The task: find the shear strain between [001] and [010] at which the minimum direct gap of WMoO6 (Pc) comes to 1.59 eV, within 0.01 eV. The runs use PBE in CP2K 2026.2. Only a limited set of settings is available. It consists of 0, +1.2, +2.4 and +3.6 %.

Run one is at 0 %. It yields 1.74 eV. The first run used the setting at one end of the range. Its result was too high. Only settings on one side remain, so +1.2 % comes next. It gives 1.71 eV. Still short of the target. Going further, to +3.6 %, gives 1.59 eV. The result matches 1.59 eV within the tolerance. We stop here.